### Target lattice parameter c for ZnSnO2 (Pmm2): search over pressure

For ZnSnO2 (Pmm2), the pressure is varied until the lattice parameter c comes to 7.7016 Å within 0.0500 Å. Runs use UPET with PET-MAD-S 1.6+D3(BJ). The available settings are 0, 2, 4 and 6 GPa. Runs at other settings are not possible.

Starting at 4 GPa, the result is 7.9749 Å. It is known that pressure usually shortens the lattice parameters. As the value so far is too high, 6 GPa is chosen next and yields 7.7009 Å. With this result inside the tolerance, the search for 7.7016 Å is complete.